Which of these 12 crystals of space group Pmc2_1 reaches a density of 6.447 g/cm³, within 0.200 g/cm³? Candidates are calculated singly with SevenNet-l3i5 in SevenNet 0.13.0. Known beforehand is the mean atomic mass of every candidate:

```json
[
  {"candidate": "BaSrHf2O6", "mean atomic mass (u)": 67.79},
  {"candidate": "ScGaN2", "mean atomic mass (u)": 35.67},
  {"candidate": "Ni3PdSi4", "mean atomic mass (u)": 49.35},
  {"candidate": "LiInSnO4", "mean atomic mass (u)": 43.50},
  {"candidate": "Hf2TeSO10", "mean atomic mass (u)": 48.33},
  {"candidate": "NiPdGe2", "mean atomic mass (u)": 77.59},
  {"candidate": "CoNiSiGe", "mean atomic mass (u)": 54.59},
  {"candidate": "GaAlN2", "mean atomic mass (u)": 31.18},
  {"candidate": "FeNiB2", "mean atomic mass (u)": 34.04},
  {"candidate": "HfTiSi2", "mean atomic mass (u)": 70.63},
  {"candidate": "Pd4SiGe", "mean atomic mass (u)": 87.73},
  {"candidate": "Mg3NiSi2O8", "mean atomic mass (u)": 22.55}
]
```

Earlier results for crystals of space group Pmc2_1 show mean atomic mass and density mostly rising together: a higher mean atomic mass, a higher density. The next candidate is chosen accordingly.

Calculating Mg3NiSi2O8 first yields a density of 3.534 g/cm³. This is too low, so a crystal with a higher mean atomic mass comes next: CoNiSiGe, with a mean atomic mass of 54.59 u. It gives 7.152 g/cm³. The last two results, on a straight line, meet the target at a mean atomic mass of about 48.35 u. Nearest among those left: Hf2TeSO10, 48.33 u, giving 4.528 g/cm³. Linear estimate from the last two results: a mean atomic mass of about 52.91 u. The closest remaining candidate is Ni3PdSi4, at 49.35 u. It gives 6.325 g/cm³. Its value matches 6.447 g/cm³ within the tolerance, so this is the crystal looked for.